Crystals of space group I-4m2 that contain oxygen screened for a given effective hole mass

The question was which of 12 crystals of space group I-4m2 that contain oxygen would give an effective hole mass of 1.3 mₑ, with a tolerance of 0.1 mₑ. Candidates were calculated one after the other with r2SCAN in VASP 6.6.1. The minimum direct gap of each candidate was already known from earlier calculations and is listed below.

```
candidate	minimum direct gap (eV)
Hf2TiSiO8	4.197
Ti2SiGeO8	3.119
Sc3Ge2N3O4	2.488
Sc2AsPO8	4.968
LiLaV2O7	0.835
Hf2SiGeO8	5.618
LiLaNb2O7	2.300
TiSiO4	2.785
Zr2SiGeO8	5.447
ScNbSi2O8	3.499
YNbSi2O8	3.163
YTaSiGeO8	4.046
```

Previous results for crystals of space group I-4m2 that contain oxygen pointed to a larger effective hole mass in those with a larger minimum direct gap, and this served as the guide for the search. The first candidate was Zr2SiGeO8, whose effective hole mass came out at 2.7 mₑ. Because the last result was too high, ScNbSi2O8, with a smaller minimum direct gap of 3.499 eV, was calculated next and gave 2.4 mₑ. Since the value was too high, the next candidate had a smaller minimum direct gap. This was LiLaNb2O7, with a minimum direct gap of 2.300 eV, and it gave 1.5 mₑ. With the result too high, we chose LiLaV2O7, whose minimum direct gap of 0.835 eV was smaller. Its calculation gave 1.3 mₑ. This was the crystal we had been looking for, and the search ended there.